This section searches 10 crystals of space group P3m1 for one with a maximum zone-centre phonon frequency without LO shift of 191 cm⁻¹, to within 20 cm⁻¹. Candidates are calculated one at a time with MACE-MPA-0 in MACE 0.3.16.

The following table gives the mean atomic mass of each candidate, which is known beforehand.

| candidate | mean atomic mass (u) |
|---|---|
| MgZnHgS3 | 64 |
| Mo5Ge6Pb | 94 |
| Mg3Zn2CdO6 | 34 |
| Al2GaInN4 | 37 |
| ZnBeCdS3 | 47 |
| Si3PbC4 | 42 |
| Zn6TeS5 | 57 |
| In2Cu2Ag2Au3 | 129 |
| VCr2WN4 | 49 |
| Nb4Mo2C3N3 | 53 |

Earlier results suggest a useful rule for crystals of space group P3m1: where the mean atomic mass is higher, the maximum zone-centre phonon frequency without LO shift is mostly lower. The search followed this rule in choosing candidates. For Al2GaInN4, the first candidate, the maximum zone-centre phonon frequency without LO shift is 786 cm⁻¹. The value exceeds the target, and the search therefore moves to a higher mean atomic mass. For In2Cu2Ag2Au3, with a mean atomic mass of 129 u, the result is 150 cm⁻¹. Since the result lies below the target, the next candidate should have a lower mean atomic mass. This is MgZnHgS3, with 64 u, and its calculation gives 345 cm⁻¹. Since the result lies above the target, the next candidate should have a higher mean atomic mass. This is Mo5Ge6Pb, with 94 u, and its calculation gives 199 cm⁻¹. Since this lies within the tolerance, the crystal in question is the one sought, and the search stops after four runs.